### Search among crystals that contain tin for a target formation energy

Among 12 crystals that contain tin, one with a formation energy of −1.3197 eV/atom, within 0.0500 eV/atom, was sought. Each candidate was calculated in turn with r2SCAN+rVV10 in VASP.

The volume per atom of each candidate was known from earlier calculations and is listed below.

| candidate | volume per atom (Å³) |
|---|---|
| PdSn4 (Ccce) | 23.83 |
| GeSnTeS (R3m) | 26.15 |
| Mn3Sn (Cu3Au type) | 16.37 |
| Ge3Sn (P-6m2) | 25.62 |
| SnCl2 (Pnma) | 25.87 |
| GeSn3Se4 (Cmc2_1) | 26.42 |
| Ge3Sn5O8 (P4mm) | 15.82 |
| ReSnTe2Se2 (Pm) | 25.76 |
| Ge3Sn5O8 (Cm) | 16.39 |
| TaSn2BiO6 (Pmm2) | 16.08 |
| ZrSn2Se3S3 (Cm) | 24.87 |
| Zn2GeSn3O6 (P4mm) | 16.35 |

Among crystals that contain tin, a larger volume per atom mostly went with a higher formation energy in earlier results, and the search made use of this. The search started from GeSnTeS, which gave −0.2440 eV/atom. This was too high, so a crystal with a smaller volume per atom came next: Ge3Sn5O8 (Cm), with a volume per atom of 16.39 Å³. It gave −1.2396 eV/atom. To bring the value down, a smaller volume per atom was needed. Ge3Sn5O8 (P4mm), with a volume per atom of 15.82 Å³, came next and gave −1.3296 eV/atom. The value was within the tolerance, so this crystal was taken as the result of the search.